We have 8 crystals of space group I-4. We want one with a maximum zone-centre phonon frequency without LO shift of 835.25 cm⁻¹, give or take 20.00 cm⁻¹. Each candidate is calculated separately with SevenNet-0+D3(BJ) in SevenNet.

The table below lists the volume per atom for each candidate. These values come from earlier calculations.

```
candidate   volume per atom (Å³)
ZrHfTiGeO8                10.620
In2HgS4                   25.490
ZrHfGeSnO8                11.095
BSbO4                     13.376
Li2GePbTe4                32.760
ZrHfGe2O8                 10.515
ZrSi2GeO8                  9.317
YNbSi2O8                  10.088
```

We can lean on earlier results for crystals of space group I-4. In those, the maximum zone-centre phonon frequency without LO shift is mostly lower where the volume per atom is larger. So we pick candidates with that in mind. We calculate ZrSi2GeO8 first and get 885.69 cm⁻¹. That is too high. So we want a crystal whose volume per atom is larger. We take ZrHfGeSnO8, with a volume per atom of 11.095 Å³. It gives 713.18 cm⁻¹. Use the last two results for a linear estimate. It gives a volume per atom near 9.837 Å³. The best match left is YNbSi2O8, at 10.088 Å³, which gives 846.52 cm⁻¹. That is close enough to the target. This crystal is the one, and it took three runs to find.